# Screening crystals of space group P-3m1 that contain oxygen by band gap

I look for a band gap of 1.927 eV, within 0.200 eV, among 12 crystals of space group P-3m1 that contain oxygen. Each candidate is calculated separately with TPSS in VASP 6.6.1. The geometries come from an earlier PBEsol relaxation.

I already have the mean atomic mass for each candidate. It is listed here:

```
candidate    mean atomic mass (u)
LaAl2BiO6                    49.8
Ce2HfO6                      61.6
BaLi2MgP2O8                  26.1
Hf2TiO6                      55.6
ScAl2InO6                    31.0
La2SeO2                      77.8
Ti4Al2CO                     34.2
LaYAl2O6                     37.8
BaNa2MgP2O8                  28.4
Mg2SiO4                      20.1
K2BaMgP2O8                   30.7
Hf2NbO6                      60.7
```

Previous results for crystals of space group P-3m1 that contain oxygen link mean atomic mass and band gap. Those with a higher mean atomic mass mostly have a smaller band gap, and I choose on that basis.

1. The first calculation, for Hf2NbO6, gives 0.000 eV.
2. That is below the target. Next is LaYAl2O6, with a lower mean atomic mass of 37.8 u. Result: 3.622 eV.
3. A straight line through the last two results puts the target at a mean atomic mass of about 48.5 u. Of those left, LaAl2BiO6 comes nearest, at 49.8 u. It gives 2.222 eV.
4. Linear estimate: the target lies near a mean atomic mass of 52.3 u. The closest remaining candidate is Hf2TiO6 (55.6 u), which gives 2.017 eV.

This crystal meets the target. Done after four runs.